The task is to find the pressure at which LiGe2BiO6 (P4/mmm) has a band gap of 3.0 eV, within 0.1 eV, using HSE06+D3(BJ) in the unnamed code. The structures were relaxed beforehand with PBE. Calculations are available only at 0, 3, 6, 9 and 12 GPa.

The search starts at 0 GPa, which gives 2.2 eV. Too low at the end of the range: the first run leaves only one side to search. Running 3 GPa next gives 2.4 eV. A linear estimate from the last two runs puts the target near 12.0 GPa. The closest available setting is 12 GPa, which gives 3.0 eV. The search therefore ends, since the result is within the tolerance.